**Searching among crystals of space group Ccce for a target lattice parameter b**

Which of 11 crystals of space group Ccce has a lattice parameter b of 12.01 Å, within 0.04 Å? To answer this, the lattice parameter b was calculated one candidate at a time using PET-OMat-S in UPET. The following table gives the mean atomic mass of each candidate, which was known before the search.

| candidate | mean atomic mass (u) |
|---|---|
| Al4Co | 33.4 |
| PtPb4 | 204.8 |
| Ga4Ag | 77.4 |
| Al4Au | 61.0 |
| CuSn4 | 107.7 |
| NiSn4 | 106.7 |
| AuSn4 | 134.4 |
| PdSb4 | 118.7 |
| Al4Pt | 60.6 |
| PtSn4 | 134.0 |
| Ga4Au | 95.2 |

Earlier results for crystals of space group Ccce show that those with a higher mean atomic mass mostly also have a larger lattice parameter b, and this trend was used to guide the choice of candidates.

The first candidate is Al4Co, whose lattice parameter b comes out as 10.86 Å. Because the last result is too low, AuSn4 was taken next, as its mean atomic mass of 134.4 u is higher, and the calculation gives 12.18 Å. A straight line through the last two results puts the target at a mean atomic mass of about 121.4 u. Of the remaining candidates, PdSb4 comes closest with 118.7 u, and it gives 12.04 Å. This meets the target of 12.01 Å within the tolerance, so the search ends with this crystal after three runs.